My question here is simple: what share of Ta replaced by Nb brings the volume per atom of TaRh3 (Cu3Au type) to 14.906 Å³, give or take 0.005 Å³? To find out, I ran MACE-MPA-0 calculations in MACE 0.3.16. I could only run the calculations at 0, 25, 50, 75 and 100 %, so the answer has to come from those settings.

I began with 0 %, which gives 14.865 Å³. Because I had started at an extreme setting and fallen short, there was only one direction left to go. I moved to 25 % and obtained 14.887 Å³.

By a straight line through the last two points, the target should lie around 47 %. At 50 %, the nearest setting, the result is 14.909 Å³. Since this is within the tolerance, there was no need for another run.